## Setting the in-plane stress of AlB5N6 (R32) by biaxial strain in the (0001) plane

Task: find the biaxial strain in the (0001) plane at which the in-plane stress of AlB5N6 (R32) reaches -21.113 GPa, within 2.000 GPa. Calculations use PBE+D3(BJ) in Quantum ESPRESSO. The calculations cover -2, -1, +1 and +2 %. No other settings are available.

At +1 %, the first calculation gives 9.489 GPa.
It is known that more stretching needs more tensile stress. The value is too high, so -2 % is the next setting. It gives -22.083 GPa.
This is within the tolerance. The search ends after two runs.